Search among crystals of space group P4/mmm for a target Debye temperature

Among 9 crystals of space group P4/mmm, a Debye temperature of 404.1 K (tolerance 7.0 K) is sought. Each candidate is calculated in turn with SevenNet-l3i5 using SevenNet 0.13.0.

Each candidate's mean atomic mass is available in advance, as listed here.

| candidate | mean atomic mass (u) |
|---|---|
| Ba2GaSbO6 | 56.21 |
| LaTi2BiO6 | 53.96 |
| BaHf2PbO6 | 79.75 |
| RbKNb2O6 | 40.64 |
| ZnAlW2 | 115.01 |
| Ti2MnIr | 85.72 |
| Ni5Pd2Pt | 87.67 |
| BaSrTa2O6 | 68.28 |
| Fe3Pd2 | 76.08 |

Trend from earlier results, limited to crystals of space group P4/mmm: higher mean atomic mass, mostly lower Debye temperature. Candidates are picked accordingly. Starting with Ti2MnIr gives a Debye temperature of 315.1 K. Since the value is below the target, a candidate with a lower mean atomic mass follows: BaSrTa2O6, at 68.28 u. Result: 403.2 K. This is the crystal that was looked for, after two runs.